# AlP (zinc blende): finding the pressure that gives the wanted minimum direct gap

At what pressure does the minimum direct gap of AlP (zinc blende) reach 4.2 eV, within 0.1 eV? We answer this with HSE06 calculations in VASP. Before these calculations, the structures had been relaxed with PBEsol. Keep the available settings in mind. They are 0, 1.5, 3 and 6 GPa, and nothing in between.

The first run, at 1.5 GPa, gives 4.4 eV. We are above the target, but one run gives no direction. The second run, at 6 GPa, gives 4.6 eV. We moved away from the target, so we go the other way. At 0 GPa we get 4.2 eV. Good, that is within the tolerance. No more runs are needed.